Which of 9 crystals of space group F-43m that contain silver has a maximum zone-centre phonon frequency without LO shift of 320.22 cm⁻¹, within 6.00 cm⁻¹? Calculations with PBEsol in the unnamed code are run for one candidate at a time. The starting point is the bulk modulus of each candidate, taken from earlier calculations. The table lists them.

| candidate | bulk modulus (GPa) |
|---|---|
| TiAgRhRu | 211.03 |
| AlAgRhRu | 204.90 |
| TiCu4Ag | 157.97 |
| CoCuAgMo | 204.47 |
| GaAgPtRu | 207.64 |
| Li2CdAg | 48.65 |
| AlAgPtRu | 206.48 |
| InCu4Ag | 129.97 |
| Cu4AgSn | 130.75 |

Earlier work on crystals of space group F-43m that contain silver links the bulk modulus to the maximum zone-centre phonon frequency without LO shift inversely. Where the bulk modulus is higher, the maximum zone-centre phonon frequency without LO shift mostly falls. This guides the selection.

First, CoCuAgMo is examined. Its maximum zone-centre phonon frequency without LO shift is 222.13 cm⁻¹. Too low a value calls for a lower bulk modulus. The candidate InCu4Ag, with 129.97 GPa, is calculated next and gives 319.21 cm⁻¹. This crystal is therefore the one sought, and the search ends.